For NbPbNO2 (P4/mmm), the pressure is to be found at which the lattice parameter c equals 4.0666 Å within 0.0040 Å. To this end, a series of calculations is performed in Quantum ESPRESSO with LDA. Runs were possible at 0, 3, 6 and 12 GPa only, and the discussion below is confined to these settings.

At 0 GPa, the initial calculation yields a value of 4.1026 Å.

At 3 GPa, the calculation gives 4.0831 Å. This setting was selected because the preceding value was too high and because pressure usually shortens the lattice parameters.

The straight line defined by the last two results crosses the target at roughly 5.5 GPa. The run at 6 GPa, the nearest setting, gives 4.0654 Å.

The deviation from the target is within the tolerance. The search is accordingly complete after three runs.

The entries below correspond to the runs just described and are given in the order of execution.

| pressure (GPa) | c (Å) |
|---|---|
| 0 | 4.1026 |
| 3 | 4.0831 |
| 6 | 4.0654 |